Which of 15 indium-doped crystals has a substitution energy of 2.096 eV, within 0.100 eV? Candidates are calculated one after another with PBEsol in VASP.

Values of distance to the site's neighbours already calculated for the candidates are collected in the following table.

```
candidate,crystal structure,defect,mean distance to neighbours (Å)
TlMo3Se3,P6_3/m,"In-doped, cell of 28 atoms",3.4606
ZnSnSb2,I-42d,"In-doped, cell of 32 atoms",2.8047
SnSiO4,Cmmm,"In-doped, cell of 24 atoms",2.1319
SiGeSnN4,Cc,"In-doped, cell of 28 atoms",2.0507
MgSc6CdC2,Fm-3m,"In-doped, cell of 40 atoms",3.1639
ZnCu2GeS4,I-42m,"In-doped, cell of 40 atoms",2.4510
Al7CuRu8,I4/mmm,"In-doped, cell of 32 atoms",2.6489
LiTaGeO5,C2/c,"In-doped, cell of 32 atoms",2.0264
Si2Ge3Sn,Cm,"In-doped, cell of 24 atoms",2.5595
SiGe,Imm2,"In-doped, cell of 30 atoms",2.5607
SnPb,R-3m,"In-doped, cell of 32 atoms",3.3744
SiC,wurtzite,"In-doped, cell of 36 atoms",2.1344
AlGa3PN3,P3m1,"In-doped, cell of 32 atoms",2.1627
Nb3Al5,Pmmm,"In-doped, cell of 32 atoms",2.9201
Sn2PbC3,P3m1,"In-doped, cell of 24 atoms",2.2254
```

For indium-doped crystals, earlier calculations indicate that the substitution energy is mostly lower where the distance to the site's neighbours is larger. Candidates are selected with this in mind.

In-doped MgSc6CdC2 is calculated first, giving -2.074 eV.

Since the value is too low, In-doped LiTaGeO5 is calculated next for its smaller distance to the site's neighbours of 2.0264 Å. The result is 3.288 eV.

From a straight line through the two latest results, a distance to the site's neighbours of about 2.2793 Å is expected. Of the remaining crystals, In-doped Sn2PbC3 (2.2254 Å) is nearest, giving 0.979 eV.

A straight line through the last two results puts the target at a distance to the site's neighbours of about 2.1291 Å. In-doped SnSiO4 comes nearest among those left (2.1319 Å) and gives 2.028 eV.

This crystal is therefore the one that was sought, and the search ends.